At which share of S replaced by Te does the volume per atom of Zn6SeS5 (P-4m2) reach 27.1 Å³, within 0.4 Å³? This is answered by calculations with PBEsol in the unnamed code. For this question, the available settings are 0, 40, 60, 80 and 100 % only.

At 0 %, the starting point, the result is 19.7 Å³.

An extreme setting was used first, and the value it produced is below the target. Because no setting lies further out, the search proceeds inward to 40 %, which gives 22.4 Å³.

Continuing in the same direction, the next run is at 60 %, giving 23.9 Å³.

The last step went in the right direction but not far enough. The next run is at 100 %, further on, and gives 26.9 Å³.

This meets the target of 27.1 Å³ within the tolerance. The search is complete.